We want the strain along [100] under uniaxial stress at which the minimum direct gap of Li4BrCl3 (Cmmm) comes to 5.38 eV, give or take 0.01 eV. Calculations with revPBE in VASP should tell us. Keep in mind that the calculations can only be done at -3, -2, -1 and 0 %.

At -1 %, the first result is 5.43 eV. Too high so far. One run is not enough to know which way to go, so a second one at -2 % follows, giving 5.47 eV. A straight line through the last two runs reaches the target at about +0.2 %. The nearest available setting is 0 %, which gives 5.38 eV. The search ends here, since this is within the tolerance. Total: three runs.